Finding the strain along [110] under uniaxial stress that gives SrSe (rock salt) the wanted volume per atom

At which strain along [110] under uniaxial stress does the volume per atom of SrSe (rock salt) come to 29.53 Å³, within 0.02 Å³? Calculations with PBEsol in VASP answer this. Keep in mind that calculations are possible at -2.4, -1.6, -0.8 and 0 % only.

The first run, at 0 %, gives 29.85 Å³. So far the result is too high, and it is known that stretching a crystal usually gives it more volume. The search therefore continues with -0.8 % and obtains 29.74 Å³.

A straight line through the last two runs reaches the target at about -2.33 %. The nearest available setting is -2.4 %, which gives 29.52 Å³. With this, the result is within the tolerance and we stop after three runs.